Using LDA in GPAW, we looked for the thickness of a film with (110) faces at which the band gap of ZnS (zinc blende) comes to 2.7 eV, allowing a deviation of 0.1 eV. All structures were relaxed with PBE before these calculations. Calculations are available only at 3.9, 5.8, 7.7 and 9.6 Å, so the answer is limited to these settings.

The first run, at 7.7 Å, gives 2.2 eV. This is too low, and since one run does not show which way to go, we made a second run at 3.9 Å, which gives 2.7 eV. The result falls within the tolerance, so no further runs are needed. In total the search took two runs.